The question is at which biaxial strain in the (001) plane the minimum direct gap of TiSi2O6 (C222) reaches 4.583 eV, within 0.005 eV. Calculations with r2SCAN in VASP 6.6.1 answer it. The geometries come from a prior relaxation with PBE. The set of accessible settings is limited to -2, -1, 0, +1 and +2 %.

The first setting is 0 %. It yields 4.592 eV.

The value is too high. A single run cannot show the direction. So a second run is made at +2 %, giving 4.534 eV.

Between 0 % and +2 % the result crosses the target. The run at +1 % falls in this interval. It yields 4.567 eV.

The search ends without a match. The target, 4.583 eV, falls between the results for 0 % and +1 %. These two settings are adjacent. Neither lies within the tolerance. The best result is 4.592 eV, obtained with 0 %. Interpolating linearly gives about +0.4 %.